### Biaxial strain in the (001) plane needed for a target volume per atom in BaTi2PbO6 (P4/mmm)

Search over biaxial strain in the (001) plane for BaTi2PbO6 (P4/mmm). Goal: volume per atom = 12.123 Å³ within 0.020 Å³. Runs: PBEsol, VASP 6.6.1. Runs are available only at -2.25, -1.5, -0.75 and 0 %.

Start at 0 %. Result: 12.354 Å³.

The result is too high, and stretching a crystal usually gives it more volume. That points to -0.75 %, which was run next and gives 12.239 Å³.

Estimate by straight line: -1.51 %. Next run at -1.5 %: 12.127 Å³.

The result is close enough to 12.123 Å³. Search ends.